### Search over biaxial strain in the (001) plane for a target minimum direct gap of Si3GeO8 (Cmmm)

The target was a minimum direct gap of 3.663 eV, within 0.010 eV, for Si3GeO8 (Cmmm), to be reached by choosing the biaxial strain in the (001) plane. The calculations were done with PBE in CP2K 2026.2. The structures used here had first been relaxed with PBEsol. Only 0, +0.8, +1.6 and +2.4 % were available as settings for the runs.

At 0 %, the first result was 3.763 eV.

Starting from an extreme setting gave a value that was too high. With every remaining setting on one side, +0.8 % was tried next, and the result was 3.668 eV. That value was close enough to 3.663 eV, and the search stopped there, having taken two runs.